Which of the crystals of space group R3m has the wanted minimum direct gap

Which of 15 crystals of space group R3m has a minimum direct gap of 6.16 eV, to within 0.20 eV? The minimum direct gap is calculated with HSE06@PBE in GPAW, one candidate at a time. Before these calculations, each structure was relaxed using LDA.

The candidates, with their known mean atomic mass:

```
candidate  mean atomic mass (u)
Ga2AsP                       61
CdPbS2                       96
HfSi3O8                      33
HgPbS2                      118
NaCNO                        16
MgHgS2                       72
CaPt3PbO8                    74
YAlAsP                       55
CaHfO2F2                     48
ZnPbS2                       84
MgZnSe2                      62
CdPbTe2                     144
NaYAsBr                      67
Pb2SeS                      131
MgPbS2                       74
```

Earlier results suggest a rule for crystals of space group R3m. Those with a higher mean atomic mass mostly show a smaller minimum direct gap, and the next candidate is picked accordingly.

The first candidate is CdPbTe2, with a minimum direct gap of 1.90 eV. Since the value is too low, MgHgS2 is chosen for its lower mean atomic mass of 72 u. Its result is 1.78 eV. MgHgS2 does not follow the guide: its result is further off. Mean atomic mass alone does not decide the matter, and the search continues. Since the value is too low, NaCNO is chosen for its lower mean atomic mass of 16 u. Its result is 6.22 eV. This is the crystal that was looked for, so the search ends here.